### Lattice parameter c of CuSbF4 (Cmmm) as a function of pressure

Target: a lattice parameter c of 3.7692 Å (within 0.0030 Å) for CuSbF4 (Cmmm). The pressure is varied and each setting is calculated with PW91 in SIESTA. Calculations are available only at 0, 2, 4, 6 and 8 GPa.

At 8 GPa, the starting point, the result is 3.7804 Å. Because the first run, at the end of the range, gave too high a value, all remaining candidates lie on one side. The next is 4 GPa, with a result of 3.7564 Å. Drawing a straight line through the last two runs puts the target near 6.1 GPa. The closest available setting is 6 GPa, which gives 3.7713 Å. With this run the target of 3.7692 Å is reached within the tolerance, after three runs in all.

The table below gives every run in the order it was made.

```
pressure (GPa),c (Å)
8,3.7804
4,3.7564
6,3.7713
```